Using UPET with PET-OMat-S, we search for the share of Tl replaced by Ga giving LaMgTl (P-62m) a formation energy of -0.44 eV/atom, within 0.01 eV/atom. We can run at 0, 33.3, 66.7 and 100 % only.

Starting at 0 %, the calculation yields -0.38 eV/atom. Since the opening run used a limiting setting and its value was too high, only one side is left to try. Running 66.7 % next gives -0.44 eV/atom. This lies within the tolerance of the target, so the search ends after two runs.